Here the target is a strain normal to the plane of 0.7 % for TaVMoSi6 (P2), within 0.1 %, and the quantity we vary is the biaxial strain in the (001) plane. Calculations are done with PET-OMat-S in UPET. Keep in mind that calculations are available only at -2.4, -1.2, +1.2 and +2.4 %, so the answer has to be one of these settings.

We start at +2.4 % and obtain -1.1 %.

So far the result is too low. Recall that a crystal that is stretched in a plane usually gets thinner across it. Following that, we try -1.2 % next and obtain 0.7 %. That is within the tolerance, which ends the search after two runs.